Which of 10 crystals of space group P-3m1 has an effective hole mass of 0.9 mₑ, to within 0.1 mₑ? To answer this, candidates are calculated one after another with PBEsol, using VASP. The band gap of each candidate is known from earlier calculations and is listed below.

| candidate | band gap (eV) |
|---|---|
| SrMg2Sb2 | 0.85 |
| Na2AgI3 | 2.34 |
| NaIrS2 | 1.01 |
| ScTlMo2O8 | 3.45 |
| SrZn2P2 | 0.70 |
| Y3Sc2InN6 | 0.41 |
| BaZn2P2 | 0.50 |
| Ba3Ta2SnO9 | 1.46 |
| NaLiS2 | 1.13 |
| CaZn2P2 | 0.72 |

The choice among the candidates draws on earlier results for crystals of space group P-3m1, in which those with a larger band gap mostly also have a larger effective hole mass. The search started from CaZn2P2, for which the calculated effective hole mass is 0.2 mₑ. Since the value falls short of the target, the next candidate was chosen with a larger band gap. This is Na2AgI3, at 2.34 eV, and the result was 0.8 mₑ. As this agrees with the target of 0.9 mₑ, the crystal in question is the one sought, found after two runs.